### A screen of films that contain sulfur for a desired ionisation energy

Which of 11 films that contain sulfur reaches an ionisation energy of 6.515 eV, within 0.030 eV? To answer this, the ionisation energy is calculated with HSE06@PBE in GPAW, one candidate after another. Structural relaxation had been performed earlier with PBE, and the resulting crystal structures were used as they were.

For each of the candidates, the band gap is known from previous calculations, as summarised in the table that follows.

```
candidate          crystal structure    film  band gap (eV)
Mg6Te2SeS3(10-10)               P31m   6.4 Å          3.437
SiS2(110)                      I-42d  14.0 Å          3.598
KBiS2(11-20)                    R-3m   8.3 Å          2.722
Ca3Se2S(11-20)                 P-6m2   4.1 Å          3.509
ZnHgS2(11-20)                    R3m   6.0 Å          2.437
BiSI(010)                       Pnma   6.2 Å          2.380
MgZn2SeS2(100)                 I-4m2   8.0 Å          3.309
Li3PS4(100)                    I-42m  11.2 Å          3.290
Zn3Be3Se2S4(010)                  Cm  11.2 Å          3.864
CdHgS2(11-20)                   P3m1   4.2 Å          2.734
Zn3Se2S(11-20)                  P3m1   4.0 Å          3.550
```

Earlier results for films that contain sulfur show that those with a larger band gap mostly have a higher ionisation energy, and this trend guides the choice of candidates. The first crystal calculated is SiS2(110), which gives 7.541 eV. Because the value exceeds the target, KBiS2(11-20) is tried next, since its band gap of 2.722 eV is smaller. It returns 4.977 eV. A linear estimate based on the last two results suggests a band gap of about 3.247 eV. Of the remaining crystals, Li3PS4(100) (3.290 eV) lies nearest to this, and its result is 6.521 eV. This is accordingly the crystal that the search set out to find.